At which pressure does the elastic constant C13 of TiO2 (I4_1/amd) reach 165.4 GPa, within 0.9 GPa? PBEsol calculations in VASP 6.6.1 answer this. Calculations are available only at the following settings: 0, 2.5, 5 and 7.5 GPa.

The run at 0 GPa comes first and gives 148.8 GPa. Since the first run sat at the edge of the available settings and fell short, the next run uses 5 GPa from the remaining side. The result is 160.6 GPa. A straight line through the two latest runs gives about 7.0 GPa. Rounded to the nearest setting, 7.5 GPa, the run yields 165.8 GPa. With this value inside the tolerance, the search is complete after three runs.